**Search among crystals of space group Pm-3m that contain carbon for a set maximum atomic spin moment**

Which of 9 crystals of space group Pm-3m that contain carbon has a maximum atomic spin moment of 6.74 μB, within 0.20 μB? We calculate the maximum atomic spin moment one candidate at a time with PBE in VASP 6.6.1. For each candidate, the mean nearest-neighbour distance is known from earlier calculations and is shown below.

```
candidate  mean nearest-neighbour distance (Å)
Gd3AlC                                    2.67
LiNi3C                                    2.03
Mn3GaC                                    2.06
Mn3InC                                    2.13
Mn3SnC                                    2.11
Mn3AlC                                    2.06
LiCo3C                                    2.01
ZnFe3C                                    2.04
Gd3InC                                    2.70
```

The choice is guided by earlier results for crystals of space group Pm-3m that contain carbon: where the mean nearest-neighbour distance is larger, the maximum atomic spin moment is mostly larger as well. Starting with Mn3InC, we obtain 2.08 μB. To raise the value, the next candidate has a larger mean nearest-neighbour distance. This is Gd3AlC at 2.67 Å, giving 6.82 μB. The target is met by Gd3AlC, at 6.82 μB.